Finding the share of Sb replaced by As that gives GaIn4Sb5 (Imm2) the wanted lattice parameter b

For GaIn4Sb5 (Imm2), we search for the share of Sb replaced by As that gives a lattice parameter b of 21.7551 Å within 0.0800 Å, calculating each setting with PBEsol in VASP 6.6.1. Keep in mind that calculations are available only at 0, 40, 60, 80 and 100 %, so the answer has to be one of these settings.

We start at 40 % and obtain 22.1181 Å.
The value is above the target. With only one point we cannot yet tell the direction, so we try 0 %, which gives 22.7722 Å.
A linear estimate from the last two points puts the target near 62 %. We take the closest setting, 60 %, and obtain 21.7851 Å.
That is within the tolerance, which ends the search after three runs.